Which of 12 films with (100) faces that contain antimony has an electron affinity of 4.045 eV, within 0.030 eV? We calculate the electron affinity for one candidate at a time with PBE in CP2K 2026.2. All calculations use structures relaxed beforehand with PBEsol. Earlier calculations give the band gap of each candidate, as listed below.

```
candidate        crystal structure    film  band gap (eV)
Al2Ga3Sb4P(100)               Imm2   8.5 Å           0.40
Al3Ga2Sb5(100)                  C2  14.5 Å           0.39
In5SbAs2P2(100)              I-4m2   4.3 Å           1.12
In3SbP2(100)                 I-4m2   8.6 Å           0.74
AlIn2Sb2As(100)               Imm2   4.4 Å           1.28
Al5Sb2P3(100)                I-4m2   8.1 Å           0.61
VSbTe4(100)                 Pmn2_1   3.6 Å           0.61
Ga3Sb2As(100)                I-4m2   4.2 Å           0.77
AlGaInSb3(100)                Imm2  11.1 Å           0.49
CoSbS(100)                  Pmn2_1   3.6 Å           0.23
Ga2In3Sb5(100)                  C2  20.1 Å           0.57
Ca4SbAsO(100)                 I4mm   4.6 Å           1.16
```

The choice follows a trend in earlier results for films with (100) faces that contain antimony: where the band gap is larger, the electron affinity is mostly smaller. A calculation on Al3Ga2Sb5(100) opens the search and returns 4.124 eV. Too high, so we turn to Al2Ga3Sb4P(100), whose band gap of 0.40 eV is larger. It gives 4.179 eV. The result for Al2Ga3Sb4P(100) increases the distance to the target, against expectation from its band gap. The search proceeds with other candidates. Since the value is too high, the next choice is AlGaInSb3(100), with a larger band gap of 0.49 eV. The calculation returns 4.097 eV. A linear estimate from the last two results points to a band gap near 0.55 eV. The closest remaining candidate is Ga2In3Sb5(100), at 0.57 eV, and it yields 4.052 eV. This meets the target of 4.045 eV, and the search stops after four runs.